For HfSe2 (CdI2 type), we seek the number of layers that yields an electron affinity of 4.98 eV to within 0.01 eV, by means of r2SCAN+D3(BJ) calculations in GPAW 26.7.0. No settings other than 1, 2, 3 and 4 layers were included in the calculations.

An initial run at 3 layers yields 5.01 eV.

With the result too high and only one point available, the trend cannot be inferred, so we also calculate at 4 layers, obtaining 5.02 eV.

The direction of the last step was incorrect. Reversing to 1 layer gives 4.92 eV.

With the target bracketed by 1 layer and 3 layers, the next calculation is performed at 2 layers, giving 4.98 eV.

The target is reproduced within the tolerance, and the search terminates at this point.

The table below collects every run reported here, in the sequence in which it was performed.

```
layers  electron affinity (eV)
3                         5.01
4                         5.02
1                         4.92
2                         4.98
```